This section asks one question. What strain along [001] under uniaxial stress gives SiGe2Sn3N8 (C2/m) a mean nearest-neighbour distance of 1.9820 Å, within 0.0006 Å? Runs with PBEsol in VASP settle it. The available settings are -1, 0, +1 and +2 %. No others can be used.

First, a run at 0 %. It gives 1.9855 Å. The current result is too high. Because stretching a crystal usually moves its atoms apart, the search turned to −1 %, which gave 1.9819 Å. This meets the target of 1.9820 Å within the tolerance. The search ends after two runs.